This search targets a bulk modulus of 270 GPa (within 5 GPa) among 14 crystals that contain vanadium. I calculate candidates one by one with PET-OMat-S in UPET.

From earlier calculations, I have the following values of volume per atom for the candidates.

| candidate | structure | volume per atom (Å³) |
|---|---|---|
| VPd3Pt2Si3 | Pm | 14.65 |
| V6AlSiC4 | P-6m2 | 10.83 |
| VMoSn2O8 | Imm2 | 11.86 |
| Ta2Nb3V2C7 | R3m | 10.71 |
| Ta3VC4 | C2/m | 10.77 |
| Ti3VWC5 | R3m | 10.00 |
| ZrVSe4 | P4/mmm | 22.10 |
| ZrHf2V2O10 | R3m | 10.32 |
| TaVN2 | Pmm2 | 9.85 |
| VW2MoSi8 | P4/mmm | 13.45 |
| VCoNi3Mo | C2 | 11.81 |
| TaNb2V3N6 | P-6 | 10.66 |
| Ta3VO8 | Cmmm | 11.99 |
| HfTi2VO8 | P-1 | 11.11 |

Among crystals that contain vanadium, a larger volume per atom has mostly gone with a lower bulk modulus in earlier results, and I rely on this to choose among the candidates.

I begin with VPd3Pt2Si3 and find a bulk modulus of 173 GPa. The value lies below the target, so I select Ti3VWC5, with a smaller volume per atom of 10.00 Å³. I find 269 GPa. I therefore take this crystal as the one I was looking for, since its result meets the target within the tolerance. In total I made two runs.